**Search among crystals that contain bismuth for a target volume per atom**

The aim is to identify which of 13 crystals that contain bismuth has a volume per atom of 14.1 Å³ within 0.8 Å³. Candidates are calculated one after another with PET-OMat-S in UPET 0.3.1.

The following table gives the known mean atomic mass of every candidate.

\begin{tabular}{lr}
\hline
candidate & mean atomic mass (u) \\
\hline
InBi (Immm) & 161.90 \\
YBi2 (Cmcm) & 168.96 \\
KLaFeBiO6 (F-43m) & 53.88 \\
Ba2Pd4Bi3P (P4mm) & 135.83 \\
NaBiTe2 (R-3m) & 121.79 \\
NaBiP2Se6 (P2\_1) & 76.77 \\
Nb6BiSb (Pm-3) & 111.02 \\
SnBi (R-3m) & 163.84 \\
TaV2BiO10 (Pm) & 46.56 \\
BaAgBi (P6\_3/mmc) & 151.39 \\
Cu2AuBi3 (P-3m1) & 158.50 \\
Cs2NaBiF6 (Fm-3m) & 61.18 \\
Al6BiSbAs4 (C222) & 66.03 \\
\hline
\end{tabular}

Earlier results for crystals that contain bismuth show that those with a higher mean atomic mass mostly have a larger volume per atom. This is used to guide the choice of candidates. A first calculation is made for NaBiP2Se6, yielding 26.9 Å³. The last result exceeds the target. A candidate with a lower mean atomic mass is therefore calculated: TaV2BiO10 (46.56 u), which yields 14.2 Å³. This crystal is therefore accepted as the one looked for, and the search is concluded.